# Finding a crystal with a chosen formation energy among crystals that contain calcium

We have 9 crystals that contain calcium. We want one with a formation energy of -0.366 eV/atom, give or take 0.080 eV/atom. Each candidate is calculated in turn, using PBEsol in Quantum ESPRESSO 7.5.

The table below lists the mean nearest-neighbour distance for each candidate. These values come from earlier calculations.

<table>
<tr><th>candidate</th><th>mean nearest-neighbour distance (Å)</th></tr>
<tr><td>Ca3SeS2 (P-3m1)</td><td>2.84</td></tr>
<tr><td>CaIF (P4/nmm)</td><td>2.65</td></tr>
<tr><td>CaMg3O4 (Pm-3m)</td><td>2.20</td></tr>
<tr><td>CaZnTe2 (R-3m)</td><td>2.94</td></tr>
<tr><td>Ca2In (Pnma)</td><td>3.24</td></tr>
<tr><td>Ba2Ca2Cu3HgO8 (P4/mmm)</td><td>2.10</td></tr>
<tr><td>Ca4CoNiO6 (C2/m)</td><td>2.01</td></tr>
<tr><td>Ca3PCl3 (Pm-3m)</td><td>2.81</td></tr>
<tr><td>SrCaTiRuO6 (Pmmm)</td><td>2.08</td></tr>
</table>

Among crystals that contain calcium, a larger mean nearest-neighbour distance mostly goes with a higher formation energy. This guides our choice. Our first calculation is for CaIF. It gives -2.916 eV/atom. With the result below the target, the search moved to Ca2In, whose mean nearest-neighbour distance is larger at 3.24 Å, and obtained -0.398 eV/atom. That is our crystal. In total we made two runs.